Target: a maximum gap near the Fermi level of 0.58 eV, within 0.03 eV, among 12 aluminium-doped crystals that contain sulfur. Calculations run one candidate at a time, with PBE+D3(BJ) in VASP 6.6.1.

Distance to the site's neighbours of each candidate, from earlier calculations:

| candidate | crystal structure | defect | mean distance to neighbours (Å) |
|---|---|---|---|
| Ga3InS4 | P3m1 | Al-doped, cell of 32 atoms | 2.3532 |
| Sn2SeS3 | Cm | Al-doped, cell of 24 atoms | 2.4698 |
| PtSnSe2S2 | P2/m | Al-doped, cell of 24 atoms | 2.5246 |
| SnS2 | CdI2 type | Al-doped, −1.2% biaxial strain in the (0001) plane, cell of 27 atoms | 2.4484 |
| PtSnS4 | P2/m | Al-doped, cell of 24 atoms | 2.4261 |
| GaIn3S4 | P3m1 | Al-doped, cell of 32 atoms | 2.3987 |
| PtSeS | P3m1 | Al-doped, cell of 24 atoms | 2.5223 |
| Sn3Se2S4 | P-3m1 | Al-doped, cell of 36 atoms | 2.4785 |
| Sn4Se3S5 | P3m1 | Al-doped, cell of 36 atoms | 2.4675 |
| ZrSn2Se5S | P3m1 | Al-doped, cell of 36 atoms | 2.5910 |
| In4Se3S | P3m1 | Al-doped, cell of 32 atoms | 2.4247 |
| WMoTe2S2 | P-6m2 | Al-doped, cell of 24 atoms | 2.4401 |

Earlier results for aluminium-doped crystals that contain sulfur show that those with a larger distance to the site's neighbours mostly have a smaller maximum gap near the Fermi level. This guides the choice.

The search begins with Al-doped Ga3InS4, whose maximum gap near the Fermi level is 1.35 eV. That is too high, so the next candidate should have a larger distance to the site's neighbours: Al-doped Sn3Se2S4, with 2.4785 Å, which gives 0.67 eV. The value lies above the target. A larger distance to the site's neighbours is called for, and Al-doped PtSeS, at 2.5223 Å, gives 0.20 eV. Search closed without a match. The results so far and the search rule put the wanted distance to the site's neighbours between 2.4785 Å and 2.5223 Å, but no untried candidate falls in that range. Closest: Al-doped Sn3Se2S4, at 0.67 eV.